Finding a crystal with a given formation energy among crystals that contain niobium

The question was which of 16 crystals that contain niobium reaches a formation energy of −1.7819 eV/atom within 0.1000 eV/atom, and we answered it by calculating one candidate at a time with r2SCAN in GPAW 26.7.0. The mean atomic mass, already known for every candidate, is listed below.

```
candidate  structure  mean atomic mass (u)
NbMo3           Cmmm                    95
TaNbC2            Cm                    74
NbWSi4          Cmmm                    65
ZrNbCN        P4/mmm                    53
LuNbO4          P2/c                    55
TaNbO4        Pmn2_1                    56
TaNbP2         P-6m2                    84
LiNbSe3         C2/m                    67
Ba2NbPbO6     P4/mmm                    67
Zr3NbN4       P4/mmm                    53
HfNbN2            C2                    75
NbNi6Mo        P-6m2                    68
K2TaNbO6      P4/mmm                    45
Nb2VCN2       I4/mmm                    46
NbV2N3           P-6                    39
Zr3HfNbN5       Imm2                    62
```

The choice is guided by earlier results for crystals that contain niobium, in which a higher mean atomic mass mostly came with a higher formation energy.

For TaNbO4, the first candidate, the formation energy is −2.7930 eV/atom. Too low, so a higher mean atomic mass was needed next. NbNi6Mo, with a mean atomic mass of 68 u, yields −0.1339 eV/atom. A straight line through the last two results puts the target at a mean atomic mass of about 61 u. Of the remaining candidates, Zr3HfNbN5 (62 u) comes nearest, and it gives −1.7772 eV/atom. The target, −1.7819 eV/atom, is thus matched within the tolerance, and the search ends with this crystal after three runs.